The search is for a crystal among 13 crystals of space group Pm that contain phosphorus whose formation energy is -0.4196 eV/atom, within 0.0500 eV/atom. Candidates are calculated one at a time with PBEsol in VASP.

From earlier calculations, the mean nearest-neighbour distances of the candidates are as follows.

| candidate | mean nearest-neighbour distance (Å) |
|---|---|
| Al6Sb5P | 2.568 |
| Fe3NiP4 | 2.198 |
| AlGaAsP | 2.392 |
| Ta2NbPO2 | 2.185 |
| Ru3Mo3P2 | 2.423 |
| Ga3In3Sb3As2P | 2.532 |
| AlGaInAs2P | 2.432 |
| FeNiBP | 2.049 |
| Al2In2PN3 | 2.061 |
| NbSb2PO10 | 1.806 |
| Si3GeSn2P8 | 2.285 |
| Al7InSb3As2P3 | 2.449 |
| TaNbP2 | 2.419 |

Previous results for crystals of space group Pm that contain phosphorus show mean nearest-neighbour distance and formation energy rising mostly together, those with a larger mean nearest-neighbour distance having a higher formation energy. This guides the selection.

The first candidate is NbSb2PO10, whose formation energy comes out as -1.7097 eV/atom.

To raise the value, a crystal with a larger mean nearest-neighbour distance is needed. AlGaAsP, with 2.392 Å, gives -0.4206 eV/atom.

This crystal meets the target, and the search ends after two runs.